The question is at which biaxial strain in the (001) plane the in-plane stress of Ba2SrTi3O9 (Cm) reaches −2.919 GPa, within 0.300 GPa. Calculations with PBE in VASP 6.6.1 answer it. Runs are possible only at the following settings: -1, -0.5, +0.5 and +1 %.

A first run at +1 % gives 2.449 GPa.

The last result was too high. It follows from physics that more stretching needs more tensile stress. The search accordingly proceeds to +0.5 %. The run gives 1.260 GPa.

A linear estimate from the last two runs gives about −1.26 %. The closest setting available is −1 %. The run there gives −2.811 GPa.

The tolerance is met. The search concludes with three runs in total.